For CaMg2As2 (P-3m1), the pressure is to be found at which the mean nearest-neighbour distance equals 2.7123 Å to within 0.0030 Å. The question is answered by calculations with LAK, using VASP. No settings other than 0, 1, 2, 3 and 4 GPa were considered in the calculations.

First, a run at 0 GPa is performed, giving 2.7407 Å.

The next run used 1 GPa, which gave 2.7255 Å. This setting was chosen on the side indicated by physics, since pressure usually brings the atoms closer together and the preceding value was too high.

The last two runs, joined by a straight line, place the target at about 1.9 GPa. At 2 GPa, the nearest setting available, 2.7121 Å is obtained.

This value lies within the tolerance, so the search was concluded after three runs.